Runs in Quantum ESPRESSO with LDA are used to find the pressure at which the volume per atom of InP (zinc blende) comes to 23.92 Å³, to within 0.09 Å³. Calculations are limited to 0, 1.5, 3 and 6 GPa.

Starting at 0 GPa, the value comes out at 24.68 Å³.

The value so far is too high. Since pressure lowers the volume per atom, the next setting is 1.5 GPa, on the side this points to. It gives 24.19 Å³.

A straight line through the two latest points meets the target at roughly 2.3 GPa. Next is 3 GPa, the nearest available, giving 23.75 Å³.

The results for 1.5 GPa and 3 GPa lie on either side of 23.92 Å³. These are adjacent settings, so there is nothing left to try, and neither is within the tolerance. Of the two, 3 GPa comes closer with 23.75 Å³. Interpolating linearly gives about 2.4 GPa for the target.

For reference, the runs above in the order they were made.

| pressure (GPa) | volume per atom (Å³) |
|---|---|
| 0 | 24.68 |
| 1.5 | 24.19 |
| 3 | 23.75 |